### A target maximum zone-centre phonon frequency without LO shift among crystals of space group P3m1

We search 10 crystals of space group P3m1 for a maximum zone-centre phonon frequency without LO shift of 294.8 cm⁻¹ within 20.0 cm⁻¹, calculating each candidate separately with PET-OMat-S in UPET. The following table lists the bulk modulus for each candidate, taken from earlier calculations.

| candidate | bulk modulus (GPa) |
|---|---|
| CdGeN2 | 113 |
| Al3In3As5P | 58 |
| TiV2MoN4 | 315 |
| CdHgTeS | 39 |
| CoCu2Ru | 169 |
| Al2GaIn3Sb6 | 41 |
| In6AsP5 | 55 |
| TiWN | 237 |
| Cd5HgTeSe5 | 41 |
| CdGeBiN | 47 |

Earlier results for crystals of space group P3m1 show that those with a higher bulk modulus mostly have a higher maximum zone-centre phonon frequency without LO shift. This guides the choice among the candidates.

1. The search begins with CdGeBiN, which gives 581.0 cm⁻¹.
2. Since the value is too high, we move to a lower bulk modulus and calculate CdHgTeS (39 GPa), which yields 240.9 cm⁻¹.
3. Since the value is too low, we move to a higher bulk modulus and calculate Al2GaIn3Sb6 (41 GPa), which yields 301.0 cm⁻¹.

This is the crystal the search looks for, so the search stops.